This record follows a search for the share of Ge replaced by C that brings the formation energy of SiGe (Pm) to 0.0153 eV/atom, within 0.0200 eV/atom. All runs used PET-MAD-S 1.6 in UPET. Keep in mind that runs exist for 0, 12.5, 50, 87.5 and 100 % only.

Starting at 87.5 %, we obtain 0.3939 eV/atom.

That is too high, and one run alone does not show which way to go, so a second run is made at 50 %. It gives 0.2664 eV/atom.

The value moved toward the target, though not far enough. A run further on, at 12.5 %, gives 0.1348 eV/atom.

The last step went the right way but not far enough, so the next run is at 0 %, further on. It gives 0.0128 eV/atom.

This is within tolerance: 0.0128 eV/atom at 0 %. The search took four runs.